The question addressed is which of 8 crystals that contain zinc has an elastic constant C11 of 73.2 GPa, within 8.0 GPa. The elastic constant C11 is calculated one candidate at a time with PBE in VASP 6.6.1.

Earlier calculations provide the mean nearest-neighbour distance of every candidate, as shown below.

```
candidate                  mean nearest-neighbour distance (Å)
ZnCuO2 (P-4m2)                                           1.989
ZnAl2O4 (spinel)                                         1.939
NaZnH3 (cubic perovskite)                                1.995
Zn3Sn2PbP6 (P-4m2)                                       2.444
LiZnN (half-Heusler)                                     2.133
MgSc4ZnO8 (F-43m)                                        2.069
Zn2Cd4TeS5 (P3m1)                                        2.488
ZnCd2HgS4 (P3m1)                                         2.494
```

The selection is guided by a trend seen in earlier results for crystals that contain zinc: where the mean nearest-neighbour distance is larger, the elastic constant C11 is mostly lower. A first calculation was made for Zn3Sn2PbP6, giving 121.0 GPa. That is too high, so the next candidate should have a larger mean nearest-neighbour distance: ZnCd2HgS4, with a mean nearest-neighbour distance of 2.494 Å. It gives 77.7 GPa. This is the crystal that was looked for, and no further candidates are examined. In total, two runs were required.